We search for the pressure that brings the density of MgZn2CdO4 (P3m1) to 5.685 g/cm³ ± 0.030 g/cm³, using LDA in VASP 6.6.1. No settings other than 0, 4, 8 and 16 GPa can be run.

At 0 GPa, the first calculation yields 5.533 g/cm³. The current value is too low. It is known that pressure raises the density. Accordingly, 8 GPa comes next and yields 5.828 g/cm³. A straight line through the two latest results crosses the target at roughly 4.1 GPa. With 4 GPa as the nearest available setting, the run gives 5.687 g/cm³. That matches the target of 5.685 g/cm³ within the tolerance, and the search stops here.